# Worked example: the pressure at which AgHF2 (R-3m) reaches a given minimum direct gap

We wish to know the pressure at which the minimum direct gap of AgHF2 (R-3m) comes to 3.82 eV, give or take 0.01 eV. Calculations with G0W0@PBE, carried out in VASP, will settle the question. Before these calculations were made, each structure was relaxed using PBEsol. Runs are available at 0, 4, 8 and 12 GPa only, so the answer must be sought among these settings.

The first run, at 0 GPa, gives 4.59 eV. The opening run, at an extreme setting, gave too high a value. That leaves settings on a single side. Next is 8 GPa, with a result of 3.82 eV. That result is close enough to the target of 3.82 eV, and the search ends after two runs.